Using w2dynamics 1.1.5 on the bands of Quantum ESPRESSO 7.5 with PBEsol+DMFT, I determine which of 13 crystals with the Heusler structure has a maximum instantaneous d-shell moment of 4.074 μB, to within 0.090 μB, by calculating one candidate after another. The geometries had been relaxed with r2SCAN before I ran these calculations. DMFT describes the paramagnet at 600 K.

Earlier calculations give the following maximum lasting d-shell moment for the candidates.

| candidate | max. lasting moment of a d shell (μB) |
|---|---|
| FeCo2Pb | 2.680 |
| FeCo2Ge | 2.572 |
| TaInRu2 | 0.056 |
| LiCo2Ge | 0.144 |
| TaAlNi2 | 0.067 |
| MnPt2Sn | 3.922 |
| TaAlRu2 | 0.000 |
| VMn2Ga | 1.678 |
| GaFeCo2 | 2.602 |
| TiTaRu2 | 0.113 |
| MnAlFe2 | 2.798 |
| NbAlCo2 | 0.571 |
| LiNi2Ge | 0.091 |

Earlier results for crystals with the Heusler structure show that those with a larger maximum lasting d-shell moment mostly have a larger maximum instantaneous d-shell moment. I use this to guide the choice of the next candidate. I begin with FeCo2Pb and obtain a maximum instantaneous d-shell moment of 2.832 μB. Since the result falls short of the target, I choose MnPt2Sn, with a larger maximum lasting d-shell moment of 3.922 μB. It yields 4.017 μB. This crystal is the one I was looking for, so the search ends here.